Candidates from films with (100) faces with a prescribed ionisation energy

The aim of this search is to identify, among 11 films with (100) faces, one whose ionisation energy equals 6.75 eV to within 0.10 eV. Each candidate was calculated individually with the unnamed plane-wave code at the PBEsol level. The mean nearest-neighbour distance of each candidate, as known from earlier calculations, is listed in the table below.

| candidate | crystal structure | film | mean nearest-neighbour distance (Å) |
|---|---|---|---|
| ZrGeO4(100) | C2/m | 11.2 Å | 1.86 |
| LaTaSi2O8(100) | I-4m2 | 3.4 Å | 1.73 |
| Mg5Zn10Te9S6(100) | – | 11 Å, S at the surface | 2.47 |
| Pb3O4(100) | Pbam | 6.8 Å | 2.22 |
| Sr2MgB2S6(100) | C2/m | 9.7 Å | 2.09 |
| GaAg2BS4(100) | I-4 | 13.7 Å | 2.11 |
| Ca2PtO4(100) | Pbam | 11.4 Å | 2.09 |
| Sr3SiO(100) | Pnma | 10.6 Å | 2.61 |
| AlGaAg2As2I2(100) | C2 | 9.2 Å | 2.50 |
| HfSiO4(100) | Pmn2_1 | 7.5 Å | 1.79 |
| MgCdHg3S5(100) | Imm2 | 8.3 Å | 2.46 |

Previous results for films with (100) faces show a general tendency for the ionisation energy to be lower when the mean nearest-neighbour distance is larger, and candidates were chosen with this in mind.

The first candidate is Pb3O4(100), for which the ionisation energy comes out at 6.24 eV.

Since the result is too low, a candidate with a smaller mean nearest-neighbour distance was selected, namely GaAg2BS4(100) (2.11 Å), which gives 5.71 eV.

The result for GaAg2BS4(100) moved away from the target, contrary to the rule of thumb, so the mean nearest-neighbour distance is evidently not the only factor. As the result falls short of the target, we turned to ZrGeO4(100), whose mean nearest-neighbour distance is smaller (1.86 Å). The calculated value is 6.80 eV.

This crystal meets the requirement, and no further candidates were examined.